**Ta2C (CdI2 type): density controlled by pressure**

This entry determines the pressure at which the density of Ta2C (CdI2 type) reaches 15.656 g/cm³, within 0.020 g/cm³, using PBEsol calculations in VASP. Of all possible settings, only 0, 3, 6 and 9 GPa are covered by calculations.

At 0 GPa, the starting point, the result is 15.182 g/cm³.

Given that pressure raises the density, and that the present result is too low, the search continues with 3 GPa. The value there is 15.346 g/cm³.

A straight line through the last two runs reaches the target at about 8.7 GPa. The nearest available setting is 9 GPa, which gives 15.657 g/cm³.

Here the result is close enough to 15.656 g/cm³ to fall within the tolerance, which ends the search.